Which of these 13 crystals that contain sodium has a band gap of 0.68 eV, within 0.10 eV? To answer that, the candidates were calculated one at a time with PBEsol in VASP. We already have the formation energy of each candidate from previous calculations. They are:

| candidate | structure | formation energy (eV/atom) |
|---|---|---|
| NaO | P-62m | -1.118 |
| Na2Mg2TeC | Pmm2 | 0.093 |
| NaLiTa2S6 | Cmmm | -0.931 |
| Na2Cu2TeO6 | C2/m | -1.180 |
| Na5LiS3 | Imm2 | -1.088 |
| NaBi3 | Cu3Au type | -0.142 |
| Na2MgSnSe3S | Cm | -0.851 |
| Cs4NaLiSb2Cl12 | I4/mmm | -1.580 |
| Na3AgSb4Se7S | Cm | -0.513 |
| NaBi | P4/mmm | -0.314 |
| NaTi2PC | P4mm | -0.393 |
| Na3Li2F5 | R-3m | -2.781 |
| Na2Sr2CS | P-6 | -0.244 |

A helpful pattern from earlier work on crystals that contain sodium is that those with a higher formation energy mostly have a smaller band gap. We can use that to decide which candidate to try.

The first candidate is Na2Sr2CS, and its band gap comes out at 0.00 eV.

Too low, so the next choice is a crystal whose formation energy is lower. That is Na3AgSb4Se7S, at -0.513 eV/atom, and it comes out at 0.20 eV.

A straight line through the last two results puts the target at a formation energy of about -1.159 eV/atom. Of the crystals left, Na2Cu2TeO6 comes nearest (-1.180 eV/atom), and it gives 0.74 eV.

This is close enough to the target of 0.68 eV, so the search ends here, after three runs.